**Search among crystals of four elements for a target effective electron mass**

The task is to find, among 8 crystals of four elements, one with an effective electron mass of 0.10 mₑ within 0.02 mₑ. The effective electron mass is calculated with BLYP in VASP, candidate by candidate. Structures come from an earlier relaxation with r2SCAN.

Known minimum direct gap of the candidates, from earlier calculations:

```
candidate,structure,minimum direct gap (eV)
LaAl2BiO6,I-42m,2.737
LaScAl2O6,I-42m,3.083
HfZnAu2S4,I-42m,1.152
LaYAl2O6,I-42m,3.813
BaNa2SiTe4,I-42m,1.134
SnPb4Te3S2,R-3m,0.458
ZnAu2SiS4,I-42m,0.402
BaNa2SiSe4,I-42m,2.330
```

The choice is guided by earlier results for crystals of four elements: there, a larger minimum direct gap mostly means a larger effective electron mass. The first calculation, for BaNa2SiSe4, gives 0.46 mₑ. Too high. We move to a smaller minimum direct gap and take HfZnAu2S4 (1.152 eV), which gives 0.44 mₑ. Above target. The next candidate, ZnAu2SiS4, has a smaller minimum direct gap of 0.402 eV and gives 0.10 mₑ. The target of 0.10 mₑ is met, and the search ends with this crystal.